**Search for the pressure that gives Ag (fcc) a target Fermi velocity**

At which pressure does Ag (fcc) have a Fermi velocity of 15.31 ×10⁵ m/s? A deviation of up to 0.04 ×10⁵ m/s is accepted. The search uses r2SCAN calculations run in the unnamed code. Only the settings 0, 5, 10, 15 and 20 GPa are available for runs.

At 0 GPa, the first run gives 14.73 ×10⁵ m/s. Run 1 used the outermost setting. The value was below the target. Settings past this end do not exist. The search therefore continues inward with 5 GPa. This run gives 14.97 ×10⁵ m/s. By a straight line through the last two points, the target lies near 12.1 GPa. 10 GPa is the nearest setting available. It yields 15.16 ×10⁵ m/s. The last two results define a straight line. It meets the target near 13.9 GPa. The next run is at 15 GPa, the nearest available setting, and gives 15.32 ×10⁵ m/s. This matches the target of 15.31 ×10⁵ m/s closely enough. The search ends.

The table below lists all runs described above, in the order in which they were made.

| pressure (GPa) | mean Fermi velocity (×10⁵ m/s) |
|---|---|
| 0 | 14.73 |
| 5 | 14.97 |
| 10 | 15.16 |
| 15 | 15.32 |